### Finding the biaxial strain in the (11-20) plane that gives AlN (wurtzite) the wanted minimum direct gap

To find the biaxial strain in the (11-20) plane that brings the minimum direct gap of AlN (wurtzite) to 4.233 eV, within a tolerance of 0.007 eV, a sequence of PBEsol calculations was run with GPAW. The crystal structures used here had previously been relaxed with r2SCAN. In practice this question can only be addressed at -2.25, -1.5, -0.75 and 0 %, since these are the only settings at which runs are possible.

The opening run is made at -2.25 % and returns 4.274 eV. A value that is too high at the very end of the range leaves only the settings on one side to be tried, and the search accordingly moved to -0.75 %, where the result was 4.189 eV. A linear estimate based on the two latest runs gives roughly -1.53 %, and the calculation at the closest available setting, -1.5 %, returns 4.237 eV. Since 4.237 eV, obtained at -1.5 %, meets the target of 4.233 eV, the search concludes after three runs.

Each of the calculations discussed above is listed in the table that follows, in the order in which it was run.

| strain (%) | minimum direct gap (eV) |
|---|---|
| -2.25 | 4.274 |
| -0.75 | 4.189 |
| -1.5 | 4.237 |